Which of 8 crystals of space group Fm-3m has a density of states near the Fermi level of 0.36 states/eV per atom, within 0.02 states/eV per atom? To find out, the density of states near the Fermi level is calculated with revPBE in Quantum ESPRESSO 7.5 for one candidate at a time. Before these calculations, all structures were relaxed with PBEsol.

The following table gives the mean atomic mass, known already, for all candidates.

| candidate | mean atomic mass (u) |
|---|---|
| InW3 | 167 |
| Ba2NiWSe6 | 99 |
| Ba2NiWS6 | 71 |
| Ba2CaOsO6 | 60 |
| Cs2MnTlF6 | 64 |
| Cs2MnTlCl6 | 74 |
| Cs2MnTlH6 | 53 |
| InSn3 | 118 |

Earlier results for crystals of space group Fm-3m show that those with a higher mean atomic mass mostly have a higher density of states near the Fermi level. This trend guides the choice of candidates.

1. We begin with Ba2NiWSe6, which gives 0.66 states/eV per atom.
2. The result lies above the target. The next candidate therefore has a lower mean atomic mass, namely Cs2MnTlH6 at 53 u, and gives 0.25 states/eV per atom.
3. The linear estimate from the last two results is a mean atomic mass of about 65 u. Closest to this among those left is Cs2MnTlF6 at 64 u, giving 0.35 states/eV per atom.

The calculation for Cs2MnTlF6 gives 0.35 states/eV per atom, which meets the target. In all, three runs were needed.